Among 14 crystals that contain zinc, a crystal with a transverse speed of sound of 2.55 km/s ± 0.06 km/s is sought. Candidates are calculated one by one with PBEsol in the unnamed code.

The candidates and their volume per atom, taken from earlier calculations:

| candidate | volume per atom (Å³) |
|---|---|
| ZnBeTe2 (I-42d) | 24.8 |
| ZnCdO2 (R-3m) | 11.2 |
| HfZn4SiO8 (I-4) | 12.4 |
| Zn3Ga3SbAs2S3 (Cm) | 22.0 |
| HfZn3Al3 (R-3m) | 17.6 |
| Zn6Te2Se3S (P1) | 21.3 |
| TiZn3NiSiO8 (R3m) | 10.0 |
| ZnCd3Te2Se2 (Cmm2) | 29.4 |
| Mg2ZnO3 (P2_1/m) | 9.5 |
| ZnCuAgSiS4 (I-4) | 18.8 |
| Zn3In3As2PTe3 (Cm) | 27.6 |
| Zn2BeSe2S (P3m1) | 19.6 |
| HfZn3Al2Ga (C2/m) | 17.5 |
| BaZnPdSb2 (P4/nmm) | 24.4 |

Among crystals that contain zinc, a larger volume per atom mostly goes with a lower transverse speed of sound, according to earlier results. The choice of the next candidate follows this trend.

Zn6Te2Se3S is taken first. Result: 2.34 km/s. Since the result falls short of the target, the search turns to ZnCuAgSiS4, whose volume per atom is smaller, at 18.8 Å³. Its result is 2.56 km/s. This meets the target within the tolerance, and the search among the crystals ends here.